To find out which share of Zr replaced by Ta brought the Poisson's ratio of ZrB2 (P6/mmm) to 0.1824 (within 0.0080), I did a series of calculations in UPET 0.3.1 with PET-OMAD-S. Only the settings 0, 33.3, 66.7 and 100 % were available for runs, so I could not check anything in between.

My first run was at 33.3 %. It gave 0.1584.
Too low, and one point was not enough to know the direction. A second run at 0 % gave 0.1508.
The step had been in the wrong direction, so I turned around and ran 66.7 % on the other side. That gave 0.1968.
No setting hit the target. The results for 33.3 % and 66.7 %, which are neighbours among the available settings, bracketed 0.1824, but neither was within the tolerance. The closest was 66.7 % at 0.1968, and a straight line between the two results reaches the target at about 54 %.